Finding the pressure at which Sc6InN7 (Immm) reaches a target lattice parameter a

At which pressure does the lattice parameter a of Sc6InN7 (Immm) come to 3.1737 Å, within 0.0030 Å? This is determined with MACE-MPA-0 in MACE 0.3.16. The accessible settings are limited to 0, 3, 6, 9 and 12 GPa.

The calculation at 3 GPa comes first and gives 3.2010 Å. As pressure usually shortens the lattice parameters and the result so far is too high, the search moves to 9 GPa, giving 3.1738 Å. This lies within tolerance, so the search stops after two runs.